The aim was to find the biaxial strain in the (001) plane at which Mo4Se3S5 (Pm) has a density of 5.864 g/cm³, to within 0.020 g/cm³, using PET-MAD-S 1.6+D3(BJ) calculations in UPET. The available runs are restricted to -1.6, -0.8, 0, +0.8 and +1.6 %, and intermediate settings were not computed.

We started at 0 %, which gives 5.711 g/cm³. It is known that stretching a crystal usually lowers its density. As the value so far is too low, the search turned to -0.8 %, where the result was 5.791 g/cm³.

A straight line through the last two runs reaches the target at about -1.53 %. The nearest available setting is -1.6 %, which gives 5.868 g/cm³. The target, 5.864 g/cm³, is thus reached within the tolerance after three runs, and the search ends.